The target for TaInSe2S2 (P2_1/c) is a lattice parameter c of 6.438 Å, within 0.003 Å. The setting to find is the share of S replaced by As, and PET-OMAD-S calculations in UPET 0.3.1 are used for it. The available settings are 0, 6.25, 12.5 and 25 %, and no others.

The search begins at 6.25 %, with a result of 6.387 Å. That is too low. One run alone does not tell which way to go, so the next is at 0 %. It gives 6.372 Å. A straight line through the last two runs reaches the target at about 27.5 %. The nearest available setting is 25 %, which gives 6.439 Å. That is within the tolerance, so the search stops here.